We want the uniaxial stress of TiO2 (rutile) to come to 5.2 GPa, within 0.6 GPa, and ask which strain along [001] under uniaxial stress achieves this. The answer comes from WC calculations in SIESTA 5.4.2. The choice is restricted to -1.5, -0.75, +0.75 and +1.5 %, since these are the only settings at which a run can be made.

The search opens with a run at +0.75 %, which gives 2.8 GPa.
So far the value is too low. Physics gives a clear hint here: more stretching needs more tensile stress. Following that hint, we move to +1.5 % and obtain 5.5 GPa.
This result lies within the tolerance, which completes the search.